## Finding the biaxial strain in the (0001) plane that gives Zn2SeS (P3m1) a set band gap

For Zn2SeS (P3m1), the biaxial strain in the (0001) plane that gives a band gap of 1.260 eV, within 0.004 eV, is sought with PBEsol+D3(BJ)+SOC calculations in GPAW. All crystal structures had first been relaxed with PBEsol. Available settings for runs: 0, +1.5, +3 and +4.5 %, and none in between.

At 0 %, the result is 1.273 eV. The first run used the extreme setting and gave a value that is too high, so only settings on one side remain. The next is +3 %, which gives 1.236 eV. On a straight line through the last two points, the target lies at about +1.1 %. A run at the nearest setting, +1.5 %, gives 1.262 eV. That is close enough to 1.260 eV, within tolerance, so no further run is made.